**Screening films that contain magnesium by ionisation energy**

Among 9 films that contain magnesium, which one has an ionisation energy of 4.86 eV (within 0.10 eV)? We compute candidates singly with PBE in GPAW.

From earlier calculations we already know the band gap of every candidate. The table collects these values.

| candidate | crystal structure | film | band gap (eV) |
|---|---|---|---|
| MgZnF4(010) | Cmmm | 13.5 Å | 3.942 |
| MgCd2Se3(10-10) | P6_3mc | 11.3 Å | 1.436 |
| Mg4SiGe(11-20) | R-3m | 9.0 Å | 0.437 |
| MgZn2CdO4(010) | Cm | 6.8 Å | 1.417 |
| Mg2Sn2BiAs3(11-20) | – | 9 Å, Bi at the surface | 0.371 |
| MgCdTe2(11-20) | R3m | 9.3 Å | 1.878 |
| Mg2Ge(111) | antifluorite | 7.4 Å | 0.678 |
| MgSe(110) | zinc blende | 4.2 Å | 3.092 |
| MgNiO2(10-10) | R-3m | 3.5 Å | 0.539 |

We let earlier results guide the choice: for films that contain magnesium, the ionisation energy is mostly higher where the band gap is larger.

A first calculation for MgZn2CdO4(010) yields 5.88 eV. Since the value is too high, we choose MgNiO2(10-10), with a smaller band gap of 0.539 eV, and obtain 4.80 eV. The result satisfies the target 4.86 eV, so the search ends here. It takes two runs.